## Which of the crystals of space group Cm has the wanted effective electron mass

Here, 15 crystals of space group Cm are candidates, and the task is to find one whose effective electron mass is 0.11 mₑ, within 0.02 mₑ. Effective electron mass is calculated for each in turn with PBEsol in VASP 6.6.1.

The table below lists the band gap of each candidate, taken from earlier calculations.

```
candidate,band gap (eV)
CaMg2CdSe4,1.89
Sr2ZrHfO6,3.56
Mg2ZnCd3Te2Se4,0.78
Mg4Pb4SeS7,1.28
GaIn2P3,0.74
CaMg2CdTe4,1.78
YGa2N3,1.16
Ga2InP3,1.05
YScGa4N6,2.67
Y2ZrHfO7,4.36
CaMg2CdO4,1.78
CaMg2CdS4,2.46
SiGe3Sn2N8,1.14
Al2BAsN4,0.73
MgCd2HgTe4,0.64
```

For crystals of space group Cm, earlier results indicate that the effective electron mass is mostly larger where the band gap is larger, which informs the choice of candidate.

Ga2InP3 is the first candidate. Its effective electron mass is 0.18 mₑ. Too high. Next comes Mg2ZnCd3Te2Se4, whose band gap is smaller at 0.78 eV, and it gives 0.10 mₑ. The search is complete, since this crystal's result is within the tolerance.